## Which of the crystals of three elements has the wanted density

Calculations with PBE in the unnamed plane-wave code, one candidate at a time, should find which of 14 crystals of three elements has a density of 6.4 g/cm³ within 0.2 g/cm³. The known mean atomic mass of all candidates appears in the following table.

```json
[
  {"candidate": "Nb3WC4", "structure": "P6/mmm", "mean atomic mass (u)": 64},
  {"candidate": "Al4W5Mo7", "structure": "Cm", "mean atomic mass (u)": 106},
  {"candidate": "SrSnS3", "structure": "cubic perovskite", "mean atomic mass (u)": 61},
  {"candidate": "Ca2Ru2Bi3", "structure": "P6/mmm", "mean atomic mass (u)": 130},
  {"candidate": "Ru2SiGe3", "structure": "P4/mmm", "mean atomic mass (u)": 75},
  {"candidate": "CaGe2N3", "structure": "Cmc2_1", "mean atomic mass (u)": 38},
  {"candidate": "Cu2BrCl", "structure": "R-3m", "mean atomic mass (u)": 61},
  {"candidate": "ZrSi3O8", "structure": "P-42m", "mean atomic mass (u)": 25},
  {"candidate": "ZnCd3O", "structure": "Pm-3m", "mean atomic mass (u)": 84},
  {"candidate": "SiGe5C6", "structure": "P3m1", "mean atomic mass (u)": 39},
  {"candidate": "Li3Ta2O", "structure": "R-3m", "mean atomic mass (u)": 66},
  {"candidate": "TaBe3Al", "structure": "Pm-3m", "mean atomic mass (u)": 47},
  {"candidate": "La2LuAs3", "structure": "I4/mmm", "mean atomic mass (u)": 113},
  {"candidate": "Zn2Si3N3", "structure": "P-3m1", "mean atomic mass (u)": 32}
]
```

The choice follows a trend from earlier results for crystals of three elements: those with a higher mean atomic mass mostly have a higher density.

Starting with TaBe3Al, we find a density of 4.4 g/cm³.

The result lies below the target. We therefore turn to Ru2SiGe3, whose mean atomic mass of 75 u is higher, and obtain 6.3 g/cm³.

So the search ends here, with the crystal it looks for.